## Locating the biaxial strain in the (001) plane at which Zn3HgS4 (P-4m2) reaches a set density

We want the biaxial strain in the (001) plane at which Zn3HgS4 (P-4m2) has a density of 4.941 g/cm³, to within 0.007 g/cm³. The runs use CHGNet 0.3.0 in the chgnet package. The available settings are -2.4, -1.2, 0, +1.2 and +2.4 %. There are no runs at any other setting.

The first calculation, at -1.2 %, yields 5.041 g/cm³. We know that stretching a crystal usually lowers its density. With the current value too high, that points to 0 %, and the run there gives 4.996 g/cm³. Draw a straight line through the last two points: it hits the target near +1.5 %. We take +1.2 %, the closest setting, and get 4.963 g/cm³. A linear estimate from the last two runs gives about +2.0 %. The closest available setting is +2.4 %, and it gives 4.936 g/cm³. This lies within the tolerance of the target, and the search is done.